The task: among 11 crystals of four elements, find a crystal with a band gap of 1.0 eV, within 0.1 eV. VASP with HSE03 calculates one candidate after another. The crystal structures come from an earlier relaxation with r2SCAN.

The following table shows the mean atomic mass, known in advance for every candidate.

| candidate | mean atomic mass (u) |
|---|---|
| MgZnGeO4 (Cm) | 32.3 |
| ZrWSn2Se8 (C2/m) | 95.4 |
| AlGaIn2Sb4 (R3m) | 101.7 |
| Si3Ge6SnPb2 (P31m) | 87.8 |
| Cd4Hg2Se5S (Cm) | 106.5 |
| AlGa2InP4 (Cm) | 50.6 |
| BaCaTi2O6 (Amm2) | 36.9 |
| Cs4Ni3HgF12 (R-3m) | 56.8 |
| AlInAsP (R3m) | 61.9 |
| K2CuSbBr6 (Fm-3m) | 74.3 |
| Zn4CdSe2S3 (R3m) | 62.8 |

To choose among the candidates, the search uses what earlier results show for crystals of four elements, namely that a higher mean atomic mass mostly comes with a smaller band gap. We begin with MgZnGeO4 and obtain 2.9 eV. A higher mean atomic mass should bring the value down, so we try Zn4CdSe2S3 (62.8 u) and find 2.2 eV. Since the value is too high, we choose Si3Ge6SnPb2, with a higher mean atomic mass of 87.8 u. The calculation gives 0.0 eV. From a straight line through the last two results, the target corresponds to a mean atomic mass of about 76.4 u. Of the crystals left, K2CuSbBr6 (74.3 u) fits best and returns 0.9 eV. That matches the target of 1.0 eV, and the search stops after four runs.